Looking for the pressure that gives ScAlIn4N6 (P3m1) a maximum zone-centre phonon frequency without LO shift of 762.8 cm⁻¹ (within 5.0 cm⁻¹). Using PBEsol in the unnamed code. We can compute at 0, 5, 10, 15 and 20 GPa and at no other settings.

Run 1, at 0 GPa, gives 739.4 cm⁻¹. The value from the first run was too low. That run was already at an end of the available settings. So the search moves to the one side left. Next is 10 GPa, with 790.9 cm⁻¹.

By a straight line through the last two points, the target lies at about 4.5 GPa. The run at 5 GPa, the closest setting available, gives 766.2 cm⁻¹. This meets the target of 762.8 cm⁻¹. Done after three runs.

Full list of runs, in sequence:

| pressure (GPa) | max. phonon at Γ, no LO shift (cm⁻¹) |
|---|---|
| 0 | 739.4 |
| 10 | 790.9 |
| 5 | 766.2 |